Finding the right biaxial strain in the (11-20) plane for a chosen mean nearest-neighbour distance in Ti (hcp)

At which biaxial strain in the (11-20) plane does the mean nearest-neighbour distance of Ti (hcp) reach 2.8837 Å, to within 0.0010 Å? Calculations with r2SCAN in VASP can answer that. Here the choice is restricted: a run can be set up at -0.5, 0, +0.5 and +1 %, but nowhere else.

A first calculation is made at 0 %. It returns 2.8732 Å. It is well established that stretching a crystal usually moves its atoms apart. Given that the current value is too low, +0.5 % is the natural next choice, and it yields 2.8780 Å. The last two points, joined by a straight line, suggest about +1.09 %. Taking the nearest setting, +1 %, the result is 2.8833 Å. That meets the target within the tolerance, so no further runs are needed.